# Minimum optical phonon frequency across crystals that contain mercury and the search for a target value

The task is to pick out, from 14 crystals that contain mercury, a crystal whose minimum optical phonon frequency is 39.1 cm⁻¹ within 2.0 cm⁻¹. Each candidate is calculated in turn with PBE, using CP2K 2026.2. Earlier calculations give the bulk modulus for every candidate, as follows:

```
candidate             bulk modulus (GPa)
Cd2HgSeS2 (Imm2)                      50
Hg2Pt (antifluorite)                  83
Hg3TeSeS (P3m1)                       41
ZnHgSiS4 (I-4)                        39
HgPbTe2 (R-3m)                        40
HgSiPN (P3m1)                         86
HgSnAsN (P3m1)                        54
Cd2HgTe2S (P3m1)                      38
HgPdPb4 (I422)                        52
HfCu2HgS4 (I-42m)                     66
CdHgSeS (P3m1)                        47
GaNi3Hg2 (P4/mmm)                    126
Hg2TeSe (P3m1)                        37
CdHgTeSe (P3m1)                       39
```

Earlier results for crystals that contain mercury show that those with a higher bulk modulus mostly have a higher minimum optical phonon frequency, so I used that to guide the choice.

The first calculation, for HgSiPN, gave 66.3 cm⁻¹. Since the result is above the target, I moved to a lower bulk modulus and took HgPdPb4 (52 GPa), which gave 16.9 cm⁻¹. A straight line through the last two results puts the target at a bulk modulus of about 67 GPa. Of the candidates left, HfCu2HgS4 comes nearest, at 66 GPa, and it gave 39.4 cm⁻¹. That matches the target of 39.1 cm⁻¹ within the tolerance, so this is the crystal I was looking for. It took three runs to find it.